We ask at which biaxial strain in the (110) plane the product of resistivity and mean free path of OsO2 (rutile) reaches 10.95 ×10⁻¹⁶ Ω m², within 0.20 ×10⁻¹⁶ Ω m², and answer this with PBEsol calculations in the unnamed plane-wave code. No settings other than -4.5, -3, -1.5 and 0 % were considered in the runs.

Starting at 0 %, the result is 15.33 ×10⁻¹⁶ Ω m². With the extreme setting already giving too high a value, the search can only proceed in one direction. The next run therefore uses −3 %, and the value it gives is 12.49 ×10⁻¹⁶ Ω m². A straight line through the last two runs reaches the target at about −4.6 %. The nearest available setting is −4.5 %, which gives 10.94 ×10⁻¹⁶ Ω m². The value falls within the tolerance, and the search stops here, having used three runs.